### Searching crystals that contain selenium for a chosen minimum direct gap

Here are 11 crystals that contain selenium. We want one whose minimum direct gap comes to 1.8 eV, within 0.1 eV. Candidates are calculated one after another with GLLB-SC in GPAW. These calculations start from structures relaxed with r2SCAN.

Before any calculation, the mean atomic mass of every candidate is at hand:

```
candidate           mean atomic mass (u)
Mg3ZnSe4 (P-43m)                      57
Sn6Pb2Te2Se5S (Pm)                   113
Mg3Cd3Te5Se (P3m1)                    94
ZnCd2Se3 (I-4m2)                      88
CdSe (wurtzite)                       96
ZnIn2Se4 (I-4)                        87
Mg2Cd4Se3S3 (P3m1)                    69
MgCdSeS (P3m1)                        62
Cd4TeSe2S (P3m1)                      96
HgPbSe2 (P3m1)                       141
Na2SeO4 (Cmcm)                        27
```

Earlier results for crystals that contain selenium show a pattern. Those with a higher mean atomic mass mostly have a smaller minimum direct gap. That helps steer the search.

The first calculation is for Cd4TeSe2S. It yields 0.6 eV.

That is too low, so the next candidate should have a lower mean atomic mass. The choice is Mg2Cd4Se3S3, whose mean atomic mass is 69 u. It gives 2.2 eV.

The last two results define a straight line. It reaches the target at a mean atomic mass of roughly 76 u. ZnIn2Se4, at 87 u, is the nearest candidate left, and it gives 2.0 eV.

The result is too high. The next pick is ZnCd2Se3, with a higher mean atomic mass of 88 u. It returns 1.5 eV.

What the search needed was a crystal with a mean atomic mass between 87 u and 88 u. Both the results so far and the rule guiding the search point to that range. Among the candidates not yet tried, none lies inside it. ZnIn2Se4 came nearest, with 2.0 eV.